At which biaxial strain in the (001) plane does the density of SiGe2SnO8 (P2/m) come to 6.052 g/cm³, within 0.005 g/cm³? This is determined with PBEsol in Quantum ESPRESSO. Calculations are available for -1, -0.5, 0, +0.5 and +1 % only.

The search is started at 0 %, which gives 6.015 g/cm³. It is known that stretching a crystal usually lowers its density. As the current value is too low, -0.5 % is run next and gives 6.042 g/cm³. The change was in the right direction but too small. A run further on, at -1 %, gives 6.069 g/cm³. No available setting gives a value within the tolerance. The target of 6.052 g/cm³ lies between the results for -1 % and -0.5 %, which are neighbours. Of these, -0.5 % is closer, at 6.042 g/cm³, and a linear estimate places the target at about -0.69 %.